Which of 9 crystals of space group C222_1 that contain phosphorus has a volume per atom of 24.4 Å³, within 0.2 Å³? The volume per atom is calculated with GFN1-xTB in tblite 0.8.0, one candidate at a time. The mean atomic mass of each candidate is already known and is listed below.

| candidate | mean atomic mass (u) |
|---|---|
| Ga3AsP2 | 57.7 |
| Al3AsP2 | 36.3 |
| In3As2P | 87.5 |
| AlGaInP3 | 50.7 |
| In3AsP2 | 80.2 |
| AlGa2P3 | 43.2 |
| AlGa2AsP2 | 50.5 |
| Al3As2P | 43.6 |
| AlGaIn3P5 | 59.6 |

Earlier results for crystals of space group C222_1 that contain phosphorus show that those with a higher mean atomic mass mostly have a larger volume per atom. This trend guides the choice of candidates. The first candidate is In3As2P, with a volume per atom of 27.5 Å³. The value is too high, so we turn to AlGaIn3P5, whose mean atomic mass is lower at 59.6 u. Its result is 24.4 Å³. This crystal meets the target of 24.4 Å³ within the tolerance, and the search stops.